Candidates: 12 crystals that contain aluminium. Target band gap: 1.91 eV, within 0.09 eV. Method: HSEsol in VASP, one candidate at a time. All crystal structures come from an earlier relaxation with r2SCAN. Each candidate's mean atomic mass is listed below. No calculation is needed for it.

| candidate | mean atomic mass (u) |
|---|---|
| Al5As3P2 (Imm2) | 42.2 |
| Y2AlInN4 (P-4m2) | 47.0 |
| Al6Sb2AsP3 (Pm) | 47.8 |
| Sc3AlInN5 (R3m) | 34.7 |
| YAlIn2N4 (I-42m) | 50.2 |
| AlInAs2 (P3m1) | 72.9 |
| Al2GaInN4 (Pm) | 36.8 |
| Y3AlP4 (Pm-3m) | 52.2 |
| AlGa3SbN3 (Pmm2) | 50.0 |
| YScAlN3 (Pm) | 33.8 |
| ZnAlSbS (R3m) | 61.5 |
| Al4As3P (P-43m) | 45.5 |

Among crystals that contain aluminium, a higher mean atomic mass mostly goes with a smaller band gap. Earlier results show this. The choice of candidate follows it.

First up: Y2AlInN4, with a calculated band gap of 1.17 eV.

The result is too low. Next is Al2GaInN4, with a lower mean atomic mass (36.8 u). It gives 2.87 eV.

By a linear estimate, the target lies near a mean atomic mass of 42.6 u. The next candidate is Al5As3P2 (42.2 u), the closest left. It gives 2.01 eV.

Linear estimate for the mean atomic mass: about 42.8 u. Nearest remaining candidate: Al4As3P, at 45.5 u. Result: 1.95 eV.

This is the crystal that was looked for. The search took four runs.